# Crystals of four elements: selection by minimum direct gap

This search covers 12 crystals of four elements. The target is a minimum direct gap of 3.73 eV, within 0.10 eV, calculated with PBEsol in VASP for one candidate at a time. Values of formation energy from prior calculations are available for all candidates:

```
candidate           formation energy (eV/atom)
Mg4HfTiS8 (P222_1)                       −1.42
CaMg2CdTe4 (Cm)                          −0.82
LaTa2TlO7 (P4/mmm)                       −2.82
Cd2Si2AsP3 (C2)                          −0.17
Na2HfMoO6 (R3)                           −2.52
KAl4IO6 (P6/mmm)                         −2.28
CaSn2PbO6 (Fm-3m)                        −1.82
TaGaPb2N4 (P4mm)                         −0.18
HfSi2Ge3N8 (C2)                          −0.69
NaYBr2Cl2 (R3m)                          −1.96
La3Y3Ta2O14 (C2)                         −3.49
Cd6TeSeS4 (R3)                           −0.55
```

Previous calculations on crystals of four elements show a tendency for the minimum direct gap to be smaller when the formation energy is higher, and this informs the selection.

For the first candidate, Mg4HfTiS8, the minimum direct gap is found to be 1.01 eV. The result falls short of the target, so the search turns to a lower formation energy. With La3Y3Ta2O14, whose formation energy is −3.49 eV/atom, the value is 3.78 eV. The calculation for La3Y3Ta2O14 gives 3.78 eV, which meets the target after two runs.